Calculations with LDA in Quantum ESPRESSO 7.5 are used to find the biaxial strain in the (001) plane at which MgC2 (rutile) has a volume per atom of 12.07 Å³, within 0.01 Å³. Only the settings -0.5, 0, +0.5 and +1 % are supported for runs.

The first run, at 0 %, gives 12.16 Å³.

The result is too high, and because stretching a crystal usually gives it more volume, the search moves to -0.5 %. This run gives 12.07 Å³.

With this result inside the tolerance, the workflow finishes after two runs.